Calculations with PBEsol in VASP, one candidate at a time, look for a work function of 3.98 eV within 0.04 eV among 12 films with (001) faces that contain carbon.

Known mean nearest-neighbour distances of the candidates, taken from earlier calculations, are listed below.

```
candidate	crystal structure	film	mean nearest-neighbour distance (Å)
TiVC2(001)	–	8 Å, Ti at the surface	2.0437
HfTa2C3(001)	I4/mmm	6.7 Å	2.1771
ZrC(001)	rock salt	9.3 Å	2.2857
TiTa2C3(001)	I4/mmm	13.2 Å	2.1281
VC(001)	rock salt	6.2 Å	1.9970
Ta3Nb2C5(001)	–	11 Å, Nb at the surface	2.1739
Zr2TaC3(001)	I4/mmm	20.6 Å	2.2275
Hf2NbC3(001)	I4/mmm	20.4 Å	2.2252
TiC(001)	rock salt	17.2 Å	2.1153
ZrTa2C3(001)	I4/mmm	20.3 Å	2.1997
GeC(001)	rock salt	4.3 Å	2.0939
PaC2(001)	–	9 Å, C at the surface	1.6764
```

In earlier results for films with (001) faces that contain carbon, mean nearest-neighbour distances and work functions mostly move in opposite directions: a larger mean nearest-neighbour distance usually means a smaller work function. This guides the choice. VC(001) first. Its work function comes out as 4.14 eV. Above the target, so a larger mean nearest-neighbour distance is tried next. GeC(001), at 2.0939 Å, gives 4.67 eV. Against the rule of thumb, the result for GeC(001) moved away from the target. Mean nearest-neighbour distance alone does not decide it. Search continues. Since the value is too high, the next choice is ZrC(001), with a larger mean nearest-neighbour distance of 2.2857 Å. Its result is 3.99 eV. The search ends with ZrC(001) at 3.99 eV, meeting 3.98 eV after three runs.